Tuning the minimum direct gap of GeSnO4 (Cmmm) through the strain along [001] under uniaxial stress

In this exercise we ask at which strain along [001] under uniaxial stress the minimum direct gap of GeSnO4 (Cmmm) reaches 0.424 eV, within 0.010 eV. We answer the question with PBE calculations in VASP. The calculations in this exercise can only be run at the following settings: 0, +1, +2 and +3 %.

As a starting point we take 0 %, and the result is 0.628 eV. Since the first run already sat at an end of the range and came out too high, the search can only move the other way. +1 % gives 0.554 eV.

A straight line through the last two runs reaches the target at about +2.8 %. The nearest available setting is +3 %, and it gives 0.417 eV. This lies within the tolerance of the target, so the search ends here.